The question was what share of Ge replaced by Si brings the density of CaGe2 (CdI2 type) to 2.537 g/cm³, give or take 0.090 g/cm³. I searched for the answer with PET-OMat-S in UPET. The settings available to me are 0, 16.7, 50, 83.3 and 100 %, and nothing in between.

At 50 %, the first result was 3.458 g/cm³. That is too high, and from one run I couldn't tell which way to go, so I tried 16.7 % next. It gave 4.054 g/cm³.

Wrong direction. On the other side, at 83.3 %, I got 2.822 g/cm³. From a linear estimate based on the last two results, the target should lie near 99 %. I ran the closest available setting, 100 %, and got 2.487 g/cm³. Close enough to the target, so I stopped here.